## Selecting one of the crystals that contain zinc by its maximum zone-centre phonon frequency without LO shift

Which of 11 crystals that contain zinc has a maximum zone-centre phonon frequency without LO shift of 832 cm⁻¹, within 20 cm⁻¹? The maximum zone-centre phonon frequency without LO shift is calculated for one candidate at a time with MACE-MPA-0 in MACE.

Earlier calculations provide the volume per atom for all candidates, shown in the table.

| candidate | volume per atom (Å³) |
|---|---|
| ZnSe3C (R-3c) | 21.62 |
| Zn2Sn3O5 (R-3m) | 13.96 |
| ZnCd4O5 (I4/m) | 12.91 |
| ZnSiSbP (I2_12_12_1) | 23.50 |
| Zn3Al2SnO8 (Cm) | 11.13 |
| ZnGaAu (half-Heusler) | 19.27 |
| Zn3GeO4 (P3m1) | 13.53 |
| Zn4CuO5 (R3m) | 12.32 |
| Zn2GeO3 (P3m1) | 13.94 |
| CdZnS2 (P-4m2) | 23.04 |
| ZnAl2O4 (I4/mmm) | 11.05 |

Earlier results for crystals that contain zinc show that those with a larger volume per atom mostly have a lower maximum zone-centre phonon frequency without LO shift. This guides the choice of the next candidate.

1. The calculation for Zn4CuO5, the first candidate, gives 512 cm⁻¹.
2. That is too low, so a crystal with a smaller volume per atom comes next: ZnAl2O4, whose volume per atom is 11.05 Å³. It gives 887 cm⁻¹.
3. A straight line through the last two results puts the target at a volume per atom of about 11.24 Å³. Among the crystals left, Zn3Al2SnO8 comes nearest, at 11.13 Å³, and gives 647 cm⁻¹.

The search ended without a match. Judging by the results so far and the rule that guided the search, the wanted crystal should have a volume per atom between 11.05 Å³ and 11.13 Å³, but none of the untried candidates falls in that range. The closest result was that of ZnAl2O4, at 887 cm⁻¹.